This section identifies which of 14 crystals that contain potassium has a maximum zone-centre phonon frequency without LO shift of 318 cm⁻¹, within 50 cm⁻¹. We calculated candidates one by one with PBEsol in CP2K 2026.2. Earlier calculations give the volume per atom of every candidate. These values are listed below.

| candidate | volume per atom (Å³) |
|---|---|
| KBaNbPbO6 (F-43m) | 14.6 |
| KLaHf2O6 (P4/mmm) | 13.5 |
| K2SrC2O6 (R-3m) | 15.1 |
| KPO3 (R3m) | 17.2 |
| KSbP2 (Fd-3m) | 47.8 |
| KLaTi2O6 (Fm-3m) | 11.8 |
| KNbO3 (P4mm) | 13.0 |
| KN3 (R-3m) | 20.2 |
| KHCl2 (I4/mcm) | 23.3 |
| KLiGe2 (Imm2) | 36.3 |
| RbK3Se2 (P6/mmm) | 40.2 |
| KHBr2 (I4/mcm) | 27.5 |
| CsK (CsCl type) | 93.5 |
| KPb2Br5 (I4/mcm) | 31.4 |

We guided the choice by a trend seen in earlier results for crystals that contain potassium. Those with a larger volume per atom mostly show a lower maximum zone-centre phonon frequency without LO shift. We began with CsK, which gives 56 cm⁻¹. To raise the result, we chose KSbP2, whose volume per atom is smaller (47.8 Å³). This gives 345 cm⁻¹. This is the crystal that was sought.